This brief records a search for the biaxial strain in the (001) plane that brings the volume per atom of SiGe (Pm) to 21.59 Å³, to within 0.05 Å³, using PET-OMAD-S as implemented in UPET 0.3.1. Calculations are available only at the following settings: -1, 0, +1 and +2 %.

At 0 %, the initial calculation yields 21.23 Å³. At this stage the result is too low. It is known that stretching a crystal usually gives it more volume. The search therefore moves to +1 %, where the value is 21.56 Å³. The value is sufficiently close to the target of 21.59 Å³, and the search is complete after two runs.